## Matching a target formation energy within crystals that contain chromium

To find a formation energy of -0.522 eV/atom within 0.050 eV/atom among 13 crystals that contain chromium, candidates are calculated one at a time with PBE in GPAW.

Previously calculated mean nearest-neighbour distances of the candidates are given in the table below.

| candidate | mean nearest-neighbour distance (Å) |
|---|---|
| MnCrO2 (I4_1/amd) | 2.07 |
| CrFeTe2 (Imm2) | 2.67 |
| CrGa4 (C2/m) | 2.71 |
| KCrCuN2 (P-4m2) | 2.16 |
| ZnCrTlFe (P4mm) | 2.67 |
| Ba3Cr2O8 (R-3m) | 1.94 |
| NbCrSiC (P4/mmm) | 2.29 |
| Ta2CrN3 (Immm) | 2.13 |
| VCrW2N4 (P2/m) | 2.11 |
| CrHI (P6_3/mmc) | 2.09 |
| Ti2CrMo5N8 (P3m1) | 2.13 |
| TiCrC (P3m1) | 2.02 |
| CrW3 (Fm-3m) | 2.70 |

Among crystals that contain chromium, a larger mean nearest-neighbour distance has mostly gone with a higher formation energy in earlier results. The choice is guided by this. For the first candidate, CrHI, the formation energy is 0.045 eV/atom. Since the result is too high, we turn to a smaller mean nearest-neighbour distance and take Ba3Cr2O8 (1.94 Å). It gives -2.485 eV/atom. A straight line through the last two results puts the target at a mean nearest-neighbour distance of about 2.06 Å. Of those left, MnCrO2 (2.07 Å) comes nearest and gives -1.098 eV/atom. The search ended with no match. The guiding rule and the results so far place the mean nearest-neighbour distance of the wanted crystal between 2.07 Å and 2.09 Å. No untried candidate lies in this interval. Closest result: CrHI, with 0.045 eV/atom.